Problem: find the pressure for which the density of Rh3Mo2 (P-3m1) is 11.698 g/cm³, within 0.040 g/cm³. Method: calculations with CHGNet 0.3.0, carried out in the chgnet package. Only the settings 0, 5, 10, 15 and 20 GPa are available for the runs, so the answer has to be one of these.

We start at 0 GPa. The result is 11.104 g/cm³. The value so far is too low. Since pressure raises the density, the next setting to try is 10 GPa, which gives 11.531 g/cm³. A linear estimate based on the last two runs gives about 13.9 GPa. Running at the nearest setting, 15 GPa, yields 11.714 g/cm³. This is within the tolerance of the target, so the search ends here.